To find the share of In replaced by Ga at which the mean nearest-neighbour distance of In3Se2S (single layer) comes to 2.52 Å (within 0.01 Å), I did a series of SevenNet-l3i5 calculations with SevenNet. Only 0, 33.3, 50, 83.3 and 100 % are available as settings for these runs.

Starting at 83.3 %, the calculation gave 2.44 Å. It came out too low. To find out which way to go, I ran 33.3 % as well and got 2.52 Å. With that, the target of 2.52 Å is met within the tolerance, and the search is done.